## Share of Br replaced by I as a control on the density of K4Br3Cl (Im-3m)

Using PBEsol in the unnamed code, the share of Br replaced by I is varied until the density of K4Br3Cl (Im-3m) lies within 0.020 g/cm³ of 3.037 g/cm³. Only the settings 0, 33.3, 66.7 and 100 % were available for the runs.

The first run, at 100 %, gives 3.364 g/cm³.

With the first setting already at the limit of the range and its result too high, every remaining candidate lies on one side. Next in line is 66.7 %, with a result of 3.257 g/cm³.

The direction was right, the distance not. At 33.3 %, further on, the result is 3.149 g/cm³.

Since the value moved toward the target without reaching it, the setting is pushed on to 0 %. The result is 3.044 g/cm³.

With this value inside the tolerance, the search stops after four runs.